Screening crystals of space group Cmc2_1 for a target estimated Vickers hardness

Which of 11 crystals of space group Cmc2_1 has an estimated Vickers hardness of 6.43 GPa, within 1.00 GPa? Calculations with PBEsol in the unnamed plane-wave code are run for one candidate at a time.

For each candidate, earlier calculations provide the formation energy. They are summarised below.

```
candidate	formation energy (eV/atom)
Ga3P2N	-0.3770
In3As2P	-0.1894
Al3P2N	-0.7802
Al2GaN3	-1.1751
AlB2N3	-1.1314
B3P2N	-0.4644
Al3As2P	-0.4798
AlGa2N3	-0.8802
Ga2BP3	-0.3339
In3SbAs2	-0.1378
Si2Ge3Sn	0.0392
```

Earlier results for crystals of space group Cmc2_1 show that the formation energy and the estimated Vickers hardness mostly move in opposite directions. This trend guides the choice of candidates.

1. First, Al2GaN3 is examined. Its estimated Vickers hardness is 17.31 GPa.
2. The target lies below this value. The next crystal should have a higher formation energy, and Al3P2N, at -0.7802 eV/atom, is chosen. Its result is 8.53 GPa.
3. Since the result is too high, a candidate with a higher formation energy is chosen. Al3As2P has a formation energy of -0.4798 eV/atom and gives 6.04 GPa.

This crystal meets the target of 6.43 GPa within the tolerance. Three runs were needed in total.